Which of 16 crystals of four elements has a minimum direct gap of 1.0 eV, within 0.1 eV? The minimum direct gap is calculated with PBEsol in the unnamed code, one candidate at a time. The table lists the mean nearest-neighbour distance of every candidate, as known from earlier calculations.

| candidate | mean nearest-neighbour distance (Å) |
|---|---|
| Cu2Ag2TeO6 (C2/m) | 1.986 |
| LiWSbO6 (Imma) | 1.984 |
| Mg4CdSe2S3 (R3m) | 2.475 |
| Al2In2P3N (Pmm2) | 2.205 |
| SrTi2SnO6 (Amm2) | 1.974 |
| K2TaSbO6 (Fm-3m) | 2.149 |
| SrAl2SnO6 (I-42m) | 1.980 |
| Zn4TeSe2S (P3m1) | 2.421 |
| GaBiTeO6 (P312) | 1.996 |
| K2TaNbO6 (Fm-3m) | 2.158 |
| SrSc2TiO6 (R32) | 1.957 |
| La2NbVO8 (I-4) | 1.902 |
| Al2CuAgTe4 (I-4) | 2.602 |
| ScAlGa2O6 (R3) | 1.921 |
| Sn4TeSeS2 (Pm) | 2.685 |
| Zn3CdSeS3 (R3m) | 2.370 |

For crystals of four elements, earlier results link a larger mean nearest-neighbour distance mostly to a smaller minimum direct gap. The next candidate is picked accordingly.

The first run, for Sn4TeSeS2, gives 0.7 eV.

Too low. Next is Al2CuAgTe4, whose mean nearest-neighbour distance is smaller (2.602 Å). Result: 1.1 eV.

This crystal is therefore the answer, found after two runs.